This problem asks for the pressure that brings the elastic constant C44 of Li2S (antifluorite) to 41 GPa, within 1 GPa. Each run is a PBEsol calculation in VASP. Runs are possible at 0, 5, 10, 15 and 20 GPa, and at no intermediate or other setting.

The first run, at 0 GPa, gives 34 GPa. The first run, at the extreme setting, gave a value that was too low, which leaves only one direction open. The run at 10 GPa comes next and yields 46 GPa. A linear estimate from the last two results places the target at about 5.8 GPa. The closest setting available, 5 GPa, gives 41 GPa. The target is thus met within the tolerance, and the search concludes after three runs.

The following table records each of the runs described above, in the order in which they were made.

| pressure (GPa) | C44 (GPa) |
|---|---|
| 0 | 34 |
| 10 | 46 |
| 5 | 41 |